This search looks among 11 crystals that contain aluminium for a minimum direct gap of 2.8 eV within 0.2 eV. Each candidate is calculated in turn with PBE0 in VASP 6.6.1. The crystal structures used here had been relaxed beforehand with r2SCAN.

Below, each candidate is listed with its known mean atomic mass.

```
candidate    structure  mean atomic mass (u)
Al3BN4              Cm                    18
AlCuSe2            R3m                    62
Y2AlGaO6            R3                    37
Al5As3P2          Imm2                    42
Al2In3As3P2        R3m                    69
ScAl2InN4        I-4m2                    34
LiAlSe2            R3m                    48
ZrAl2PbO6        I-42m                    45
Mg3Zn3Al4N8         C2                    27
ScAl3O6             Cm                    22
AlGa2InSb4        P3m1                    96
```

For crystals that contain aluminium, earlier results indicate that minimum direct gap mostly falls where mean atomic mass is higher. The search uses this to pick candidates.

The search begins with Mg3Zn3Al4N8, which gives 4.2 eV. Since the result is too high, Al5As3P2 is chosen next for its higher mean atomic mass of 42 u, and it gives 2.7 eV. Being within the tolerance, this crystal concludes the search.